At which pressure does the heat capacity at 300 K of LiI (rock salt) reach 23.6 J/(K·mol of atoms), within 0.1 J/(K·mol of atoms)? PBEsol calculations in VASP answer this. The entries for this crystal cover 0, 1.5, 3 and 6 GPa and no other settings.

The search begins at 1.5 GPa with a result of 24.9 J/(K·mol of atoms). The value is above the target. With one point the direction is unknown, so the next run is at 0 GPa, giving 25.9 J/(K·mol of atoms). The last two results, joined by a straight line, point to about 3.4 GPa. At 3 GPa, the nearest setting, the result is 24.4 J/(K·mol of atoms). Drawing a straight line through the last two runs puts the target near 4.6 GPa. The closest available setting is 6 GPa, which gives 23.6 J/(K·mol of atoms). The setting 6 GPa meets the target, giving 23.6 J/(K·mol of atoms).